How to screen crystals of four elements for a target density of states near the Fermi level

Here we look for a crystal with a density of states near the Fermi level of 0.08 states/eV per atom, within 0.02 states/eV per atom, among 10 crystals of four elements. One candidate at a time is calculated with LAK using VASP. For the geometry, the structures were taken as relaxed earlier with r2SCAN+D3(BJ).

We already know the mean atomic mass of all candidates. It is listed below.

```json
[
  {"candidate": "ZnAl2GeO6", "structure": "P-6m2", "mean atomic mass (u)": 29},
  {"candidate": "TiMoTe2Se2", "structure": "P3m1", "mean atomic mass (u)": 93},
  {"candidate": "ReSnSeS3", "structure": "P3m1", "mean atomic mass (u)": 80},
  {"candidate": "ZrHfSnTe6", "structure": "P3m1", "mean atomic mass (u)": 128},
  {"candidate": "NbMoTe2Se2", "structure": "P3m1", "mean atomic mass (u)": 100},
  {"candidate": "Sr2CuBr2O2", "structure": "I4/mmm", "mean atomic mass (u)": 62},
  {"candidate": "TiWTe2Se2", "structure": "P-6m2", "mean atomic mass (u)": 107},
  {"candidate": "TaWTe2Se2", "structure": "P-6m2", "mean atomic mass (u)": 130},
  {"candidate": "ReWTe2Se2", "structure": "P-6m2", "mean atomic mass (u)": 131},
  {"candidate": "ZrTaSnSe6", "structure": "P3m1", "mean atomic mass (u)": 96}
]
```

What do earlier results for crystals of four elements tell us? Mostly, a higher mean atomic mass goes together with a higher density of states near the Fermi level, and we will let this guide the choice. The first candidate is TaWTe2Se2, and its density of states near the Fermi level comes out as 0.61 states/eV per atom. That is too high, so next is a crystal with a lower mean atomic mass: ZnAl2GeO6, at 29 u. It gives 0.07 states/eV per atom. This is the crystal we were looking for, so the search is finished.